**Target minimum direct gap of AlGaPN (P3m1): scan over thickness of a film with (11-20) faces**

The task was to find the thickness of a film with (11-20) faces at which the minimum direct gap of AlGaPN (P3m1) reached 0.554 eV, within 0.040 eV. This was answered with calculations using PBE in VASP 6.6.1. Only the settings 5.3, 7.1, 8.9 and 10.6 Å were accessible to the calculations.

At 7.1 Å, the first calculation gave 1.062 eV. Because the value was too high and one run could not tell the direction, the next run was placed at 5.3 Å. It gave 1.160 eV. That moved away from the target, and we turned to the other side with a run at 10.6 Å, which gave 0.421 eV. The results at 7.1 Å and 10.6 Å bracketed the target. A run at 8.9 Å, in between, gave 0.575 eV. That result was close enough to 0.554 eV, so the search stopped after four runs.